Selecting a crystal with a target ionisation energy from films that contain tellurium

To identify a crystal with an ionisation energy of 5.47 eV (tolerance 0.07 eV) among 14 films that contain tellurium, r2SCAN calculations were run in GPAW 26.7.0 for one candidate at a time. All crystal structures had been relaxed with PBEsol before these calculations.

Earlier calculations had given the band gap of every candidate. These values are collected in the following table.

```
candidate          crystal structure                     film  band gap (eV)
SnPb2TeSe2(100)                 Immm                    4.3 Å           0.73
ZnCdTe2(110)                   I-42d                   11.1 Å           2.02
CdSnTeSe(11-20)                  R3m                    4.3 Å           1.75
Ru2Te3S(010)                       –   13 Å, S at the surface           0.17
Ge3Pb2Te5(11-20)                   –  10 Å, Pb at the surface           0.32
ZnTe(110)                zinc blende                   17.2 Å           2.19
Zn2TeSe(10-10)                     –   7 Å, Se at the surface           2.41
GaInTe2(11-20)                  R-3m                    4.2 Å           0.60
Os3Te2Se4(001)                     –   9 Å, Te at the surface           0.31
NaLiGa2Te4(100)                  I-4                    6.8 Å           1.60
Cd4HgTe5(100)                   Imm2                    4.6 Å           2.18
PtTeSe(11-20)                   P3m1                    3.9 Å           0.49
Cd2TeS(11-20)                   P3m1                    4.3 Å           2.71
Hf3Sn3Te2S10(110)                  –   8 Å, Te at the surface           0.52
```

Among films that contain tellurium, earlier results showed that the ionisation energy was mostly higher where the band gap was larger, and candidates were chosen accordingly.

A first calculation for Zn2TeSe(10-10) yielded an ionisation energy of 5.93 eV. As the last result was too high, the search moved to a smaller band gap and took NaLiGa2Te4(100) (1.60 eV), giving 5.31 eV. Fitting a straight line to the last two points gave a band gap of roughly 1.81 eV for the target. The candidate nearest to this, CdSnTeSe(11-20) (1.75 eV), gave 5.26 eV. Contrary to the expected trend, CdSnTeSe(11-20) gave a value further from the target, which showed that the band gap was not the sole factor. The search was continued. The next candidate, ZnCdTe2(110), was chosen for its larger band gap of 2.02 eV, because the previous value was too low. It gave 5.43 eV. This crystal met the requirement, and the search ended after four runs.